# Screening films that contain tin for a wanted surface energy

Goal: among 10 films that contain tin, find one with a surface energy of 1.077 J/m² (tolerance 0.040 J/m²). Each candidate is calculated separately in MACE 0.3.16 at the MACE-MPA-0 level. The table below gives the mean nearest-neighbour distance of the candidates as found in earlier calculations.

| candidate | crystal structure | film | mean nearest-neighbour distance (Å) |
|---|---|---|---|
| GeSn2N4(010) | P2_1/m | 8.3 Å | 1.914 |
| Ge3Sn2Te4Se(11-20) | R3m | 6.4 Å | 2.738 |
| Sr2HfSnO6(100) | I4/m | 11.5 Å | 2.138 |
| ScTaPd2Sn2(11-20) | R3m | 6.7 Å | 2.653 |
| LiCuSn2(11-20) | P-3m1 | 6.4 Å | 2.628 |
| MgSn2O5(001) | Cmcm | 10.2 Å | 2.003 |
| GeSn2C(11-20) | R3m | 7.8 Å | 2.294 |
| GeSnN2(010) | Ima2 | 3.9 Å | 1.883 |
| TiSnS4(110) | Imma | 5.1 Å | 2.353 |
| Sr2SnO4(110) | Cmce | 5.2 Å | 2.134 |

Among films that contain tin, a larger mean nearest-neighbour distance mostly goes with a lower surface energy, according to earlier results. The choice follows this.

1. Starting with MgSn2O5(001), the surface energy comes out at 1.530 J/m².
2. To bring the value down, TiSnS4(110) is chosen (mean nearest-neighbour distance 2.353 Å, larger). Result: 0.291 J/m².
3. A straight line through the last two results puts the target at a mean nearest-neighbour distance of about 2.131 Å. Nearest among those left is Sr2SnO4(110) (2.134 Å), which gives 1.000 J/m².

Stopping here. Between 2.003 Å and 2.134 Å is where the mean nearest-neighbour distance of the wanted crystal should be, judging by the results and the search rule, yet every remaining candidate falls outside that range. Sr2SnO4(110) came closest, with 1.000 J/m². The target was 1.077 J/m².